GaInSb2 (P3m1): choice of share of In replaced by Al for a target mean nearest-neighbour distance

At what share of In replaced by Al does the mean nearest-neighbour distance of GaInSb2 (P3m1) reach 2.7071 Å, within 0.0020 Å? Calculations with MACE-MPA-0 in MACE answer this. Runs are available only at 0, 33.3, 66.7 and 100 %.

The first calculation is done at 100 %. It gives 2.6856 Å. The search began at the end of the range. That first value was too low. So the remaining settings all lie on one side. Next comes 66.7 %, which gives 2.6952 Å. The last two points, joined by a straight line, meet the target at about 25 %. The closest setting on offer is 33.3 %. There the value is 2.7067 Å. The result meets the target within the tolerance. No further runs are needed.